The target is a Young's modulus of 65.88 GPa for PbS (rock salt), within 0.90 GPa. To find the share of S replaced by Te that gives it, runs with PBE in GPAW 26.7.0 were made. Runs are restricted to 0, 25, 50, 75 and 100 %, and no intermediate settings can be computed.

A first run at 25 % results in 67.78 GPa.
With the value above the target and only one run so far, a second run at 50 % is needed. It yields 63.53 GPa.
Here no available setting meets the tolerance. The target of 65.88 GPa falls between the results for the adjacent settings 25 % and 50 %. The closest result is 67.78 GPa, from 25 %. On a straight line between the two, the target would lie at about 36 %.